Finding the biaxial strain in the (0001) plane that gives NaInO2 (R-3m) a set maximum zone-centre phonon frequency without LO shift

At which biaxial strain in the (0001) plane does NaInO2 (R-3m) reach a maximum zone-centre phonon frequency without LO shift of 446 cm⁻¹, within 1 cm⁻¹? PBE calculations in VASP 6.6.1 answer this. The available settings are 0, +0.8, +1.6 and +2.4 %, and no others.

The first run, at 0 %, gives 460 cm⁻¹. Since the first run, at an end setting, already gave a value that is too high, only one side is left. Next: +1.6 %, giving 446 cm⁻¹. This lies within the tolerance. Done after two runs.